A target lattice parameter a for MgAg (CsCl type): search over the pressure

The pressure is sought at which the lattice parameter a of MgAg (CsCl type) reaches 3.1501 Å, within 0.0080 Å. This is answered by calculations with PBEsol in GPAW. Only the settings 0, 4, 8, 12 and 16 GPa are available for runs.

The first run is made at 0 GPa. It gives 3.2819 Å. 4 GPa is chosen next. The reason is that the current value is too high and pressure usually shortens the lattice parameters. The run at 4 GPa gives 3.2290 Å. The target is approached but not reached. A run further on, at 8 GPa, gives 3.1862 Å. The target is placed at about 11.4 GPa by a straight line through the last two runs. The run at 12 GPa, the nearest setting, gives 3.1501 Å. The target of 3.1501 Å is therefore reached within the tolerance. The search stops here.